Strain along [001] under uniaxial stress needed for a chosen minimum direct gap in Zn3CdHgTe5 (Cm)

We look for the strain along [001] under uniaxial stress at which Zn3CdHgTe5 (Cm) has a minimum direct gap of 0.593 eV, within 0.005 eV. The runs use PBEsol in GPAW 26.7.0. Calculations exist for 0, +1, +2 and +3 % and for no other settings.

At +2 %, the first run gives 0.531 eV. The value is too low, but the direction is not yet known. A second run at 0 % gives 0.590 eV. This lies within the tolerance of the target. The search took two runs.